**A search over crystals that contain nitrogen for a chosen band gap**

Here the question is which crystal among 16 crystals that contain nitrogen reaches a band gap of 0.7 eV, within 0.1 eV. We calculate the band gap candidate by candidate with PBE+D3 in SIESTA 5.4.2. Before these calculations, all structures were relaxed with a different method, PBE.

For each candidate we already know the mean atomic mass, as listed below.

| candidate | mean atomic mass (u) |
|---|---|
| Si4GeSnN8 (Pm) | 29.70 |
| AlGa2In2N5 (I-4m2) | 46.61 |
| Ba6In5N (R-3c) | 117.67 |
| Al3GaIn2N6 (Cm) | 38.70 |
| NaGeN (P6_3mc) | 36.54 |
| Ge3N4 (Fd-3m) | 39.13 |
| Mg2SiSnN4 (I-4) | 31.43 |
| Ge3N4 (P31c) | 39.13 |
| AlCuNCl (P3m1) | 35.00 |
| Si3N4 (Fd-3m) | 20.04 |
| AlN (wurtzite) | 20.49 |
| Ge3N4 (I-43d) | 39.13 |
| MgZnSi2N4 (Pc) | 25.24 |
| Al5GaIn2N8 (P3m1) | 34.15 |
| Zn2SiGeN4 (P2_1) | 35.94 |
| Si5GeN8 (Pm) | 23.22 |

We can guide the search with a trend seen in earlier results for crystals that contain nitrogen: where the mean atomic mass is higher, the band gap is mostly smaller.

Our first choice is Ge3N4 (P31c). Its band gap is 1.9 eV.

The result lies above the target. Following the rule of thumb, we pick a crystal whose mean atomic mass is higher, namely AlGa2In2N5 (46.61 u), and obtain 0.7 eV.

This is the crystal we wanted, found after two runs.